Among crystals that contain zinc: a crystal with a specified Young's modulus

Calculations with SevenNet-l3i5 in SevenNet are run on one candidate at a time to find which of 10 crystals that contain zinc has a Young's modulus of 32 GPa, within 5 GPa. The volume per atom of each candidate, from earlier calculations, is listed below.

```
candidate,structure,volume per atom (Å³)
BaZnSeO,Pm,23.3
Zr4Ti4ZnAg3,I4mm,19.1
ZnRePb2O6,Fm-3m,13.1
ZnO,P6_3mc,12.4
ZnCu2GeTe4,Ama2,28.3
ZnCd2Se3,I-4m2,27.7
ZnAlInO4,Imma,11.5
Zn5CoO6,P3m1,12.4
MgZnCdO3,P-3m1,11.1
ZnCdO2,Pmc2_1,14.6
```

Earlier results for crystals that contain zinc show that those with a larger volume per atom mostly have a lower Young's modulus, which guides the choice.

Candidate one is Zn5CoO6: 99 GPa. Too high, so the search moves to a larger volume per atom and takes BaZnSeO, with 23.3 Å³. The result is 31 GPa. This crystal is the one sought, and the search ends.